# Locating the share of V replaced by Ti that yields a desired density of states near the Fermi level for VCo2Sn (Heusler)

The aim is a density of states near the Fermi level of 0.975 states/eV per atom (tolerance 0.020 states/eV per atom) for VCo2Sn (Heusler), to be reached by varying the share of V replaced by Ti. Calculations use PBEsol in FLEUR. Only the settings 0, 25, 50, 75 and 100 % are admissible for the calculations.

Starting from 0 %, the calculation gives 1.116 states/eV per atom.

The first run used a setting at one end of the available range and gave a value above the target, so only settings on one side remain. The next run, at 50 %, gives 0.918 states/eV per atom.

Linear estimation from the two latest runs gives about 36 %. The nearest available setting is 25 %, which returns 1.019 states/eV per atom.

Neither 25 % nor 50 %, which are neighbours in the set of available settings, reaches the target of 0.975 states/eV per atom within the tolerance, although their results lie on opposite sides of it. 25 % gives the closest value, 1.019 states/eV per atom. A linear estimate places the target at roughly 36 %.